Runs with CHGNet 0.3.0 in the chgnet package determine at which pressure the lattice parameter a of VMnAsP (P3m1) comes to 3.1007 Å, within 0.0050 Å. The settings open to calculation are 0, 1.5, 3, 4.5 and 6 GPa, and no others.

First run at 1.5 GPa: 3.1312 Å. The current value is too high. It is known that pressure usually shortens the lattice parameters. The next setting is therefore 3 GPa, giving 3.1107 Å.

The step moved toward the target but fell short. At 6 GPa the result is 3.0795 Å. A straight line through the last two runs reaches the target at about 4.0 GPa. The nearest available setting, 4.5 GPa, gives 3.0972 Å. That is close enough to the target, so the search stops here.